So here's the problem: for NbAu2 (P6/mmm), what pressure gives a volume per atom of 16.003 Å³, to within 0.040 Å³? We'll work it out with MS-PBEl calculations in VASP. We can only run the calculation at a fixed set of settings, namely 0, 4, 8 and 12 GPa.

So first we try 0 GPa. That gives 16.865 Å³.

The value so far is too high. We know that pressure lowers the volume per atom, so the next setting should lie on the side that corrects this. That points to 4 GPa, which gives 16.553 Å³.

If we draw a straight line through the last two runs, it reaches the target at about 11.1 GPa. The nearest setting we can use is 12 GPa, and that gives 16.021 Å³.

That meets the target of 16.003 Å³ within the tolerance. The search took three runs in total.